# Finding the pressure at which IrMoO6 (P4/mmm) reaches a target volume per atom

At what pressure does IrMoO6 (P4/mmm) reach a volume per atom of 13.09 Å³, within 0.05 Å³? Calculations with PET-OMat-S in UPET can answer that, as follows. Only the following settings can be run: 0, 5, 10 and 20 GPa.

Starting at 0 GPa, the calculation gives 13.70 Å³.

The value so far is too high. Since pressure lowers the volume per atom, the next setting to try is 5 GPa, which gives 13.38 Å³.

Fitting a straight line to the last two runs gives roughly 9.5 GPa. Taking the nearest available setting, 10 GPa, the result is 13.08 Å³.

That is within tolerance of the target, so the search stops here.